## Which of the crystals that contain silicon has the wanted bulk modulus

We search among 12 crystals that contain silicon for one with a bulk modulus of 122 GPa within 6 GPa, computing one candidate after the other with PET-MAD-S 1.6 in UPET.

Earlier calculations give the mean nearest-neighbour distance of each candidate, as the following table lists.

| candidate | structure | mean nearest-neighbour distance (Å) |
|---|---|---|
| Si11Sn5 | Pm | 2.44 |
| Zr4Ti2NbMoSi8 | Cm | 2.52 |
| Si5Ge3Sn2 | Imm2 | 2.44 |
| Hf4Si3Ge | P2/m | 2.70 |
| SiGeSn2 | R3m | 2.60 |
| NbSi3C4 | P3m1 | 1.92 |
| TaSi4C5 | Imm2 | 1.91 |
| Si6SnC7 | R3m | 1.90 |
| Si3GeSn2 | I-4m2 | 2.52 |
| HfW2MoSi5 | Cm | 2.56 |
| Ru4SiGe3 | R3 | 2.42 |
| Mg3In3Si2 | Pm | 2.74 |

To choose candidates, we use a trend from earlier results: among crystals that contain silicon, a larger mean nearest-neighbour distance mostly comes with a lower bulk modulus. First we compute Zr4Ti2NbMoSi8 and find a bulk modulus of 151 GPa. That is too high, so we take a crystal with a larger mean nearest-neighbour distance: Hf4Si3Ge, with 2.70 Å. It gives 118 GPa. The result satisfies the target 122 GPa, so the search ends here. It takes two runs.